Search over strain along [0001] under uniaxial stress for GaInSeS (P-6m2): the volume per atom should come to 25.297 Å³ within 0.030 Å³. Calculations: PBE+D3(BJ), GPAW. The available settings are -3, -2, -1 and 0 %, and no runs can be made at other values.

Run 1 at -2 % yields 24.940 Å³. The last result is too low, and stretching a crystal usually gives it more volume. The next run therefore uses 0 % and gives 25.311 Å³. That lies close enough to the target of 25.297 Å³, and the search stops here after two runs.